The pressure at which Nb3RuCN2 (I4mm) has the wanted lattice parameter a

I looked for the pressure at which the lattice parameter a of Nb3RuCN2 (I4mm) hits 4.3590 Å (tolerance 0.0020 Å), using PBEsol in SIESTA 5.4.2. Runs are only available at 0, 2, 4 and 6 GPa.

At 0 GPa the result is 4.3688 Å.

Since pressure usually shortens the lattice parameters and the value so far is too high, 4 GPa is the next setting to try. It gives 4.3486 Å.

A straight line through the last two runs reaches the target at about 1.9 GPa. The nearest available setting is 2 GPa, which gives 4.3585 Å.

Close enough to 4.3590 Å, so that ends the search after three runs.